## Ba2ZrTiSe6 (Pmm2): lattice parameter c against pressure

At which pressure does the lattice parameter c of Ba2ZrTiSe6 (Pmm2) come to 5.2144 Å? The answer is found by calculations with PET-OMat-S in UPET. A deviation of up to 0.0100 Å is accepted. Only the settings 0, 1.5, 3 and 6 GPa are available for runs.

The starting setting is 6 GPa. The calculated value there is 5.1044 Å.

The value so far is too low. Since pressure usually shortens the lattice parameters, the next setting is taken from the side this points to. That setting is 3 GPa. It gives 5.1827 Å.

A linear estimate from the last two runs puts the target near 1.8 GPa. The closest setting that can be used is 1.5 GPa. It gives 5.2328 Å.

The search ends without a match. The settings 1.5 GPa and 3 GPa are adjacent, and their results bracket the target of 5.2144 Å. Neither is close enough. The nearest result is 5.2328 Å, from 1.5 GPa. Interpolating linearly between them gives about 2.1 GPa.